**The strain along [1-100] under uniaxial stress at which NaLiTaNbO6 (R3) reaches a given volume per atom**

The target is a volume per atom of 11.653 Å³ for NaLiTaNbO6 (R3), within 0.005 Å³. The setting to vary is the strain along [1-100] under uniaxial stress. Each run uses PBE in VASP 6.6.1. The available settings are -0.5, 0, +0.5 and +1 %, and no others.

The first run is at 0 %. It gives 11.683 Å³. So far the value is too high. Since stretching a crystal usually gives it more volume, we move to -0.5 %. The result is 11.652 Å³. This is within the tolerance of the target value. We stop here after two runs. Interpolation between the runs puts exactly 11.653 Å³ at about -0.484 %.